**Which of the crystals that contain hafnium has the wanted formation energy**

I looked for a crystal among 8 crystals that contain hafnium whose formation energy is -0.55 eV/atom, allowing 0.03 eV/atom either way, using PBE+D3(BJ) in GPAW on one candidate at a time. For each candidate the table gives the known mean atomic mass.

```json
[
  {"candidate": "ZrHf2S6", "structure": "P-3m1", "mean atomic mass (u)": 71},
  {"candidate": "HfPt2S6", "structure": "P-31m", "mean atomic mass (u)": 85},
  {"candidate": "ZrHfTe2S2", "structure": "Pm", "mean atomic mass (u)": 98},
  {"candidate": "HfVTe4", "structure": "P2/m", "mean atomic mass (u)": 123},
  {"candidate": "HfSn4Se2S8", "structure": "P3m1", "mean atomic mass (u)": 71},
  {"candidate": "HfPtSnSe6", "structure": "P3m1", "mean atomic mass (u)": 107},
  {"candidate": "ZrHfTa2S8", "structure": "P2/m", "mean atomic mass (u)": 74},
  {"candidate": "HfSn3Se4S4", "structure": "Pm", "mean atomic mass (u)": 82}
]
```

The choice is guided by earlier results for crystals that contain hafnium, where a higher mean atomic mass has mostly come with a higher formation energy.

1. I start with ZrHf2S6, which gives -1.70 eV/atom.
2. The value falls short, so the next candidate is HfVTe4, with the higher mean atomic mass of 123 u. I get -0.54 eV/atom.

The result is close enough to -0.55 eV/atom, which makes this the crystal I was after.